## Selecting one of the elemental crystals by basal-plane thermal expansion coefficient at 300 K

I looked among 12 elemental crystals for a basal-plane thermal expansion coefficient at 300 K of 21.4 ×10⁻⁶/K, within 0.7 ×10⁻⁶/K. The basal-plane thermal expansion coefficient at 300 K was calculated for one candidate after another, with PBEsol in VASP. I start from the Debye temperatures obtained in earlier calculations, which the table below gives for each candidate.

```
candidate      elastic Debye temperature (K)
As (R-3m)                             305.28
Lu (hcp)                              199.93
Rh (R-3m)                             462.86
Ir (R-3m)                             400.19
Sn (P6_3/mmc)                         201.30
Rh (P6_3/mmc)                         485.77
C (P6_3/mmc)                         2239.56
Si (P6_3/mmc)                         620.30
Ir (hcp)                              368.31
Sr (hcp)                              136.35
Ca (P6_3/mmc)                         221.00
B (R-3m)                             1529.81
```

I relied on a trend seen in earlier results for elemental crystals: where the Debye temperature is higher, the basal-plane thermal expansion coefficient at 300 K mostly falls.

1. My first calculation was for Rh (R-3m). The result is 7.6 ×10⁻⁶/K.
2. The result lies below the target, so the next candidate was Sr, with a lower Debye temperature of 136.35 K. Its result is 21.1 ×10⁻⁶/K.

I therefore take this crystal as the answer to the search, after two runs in total.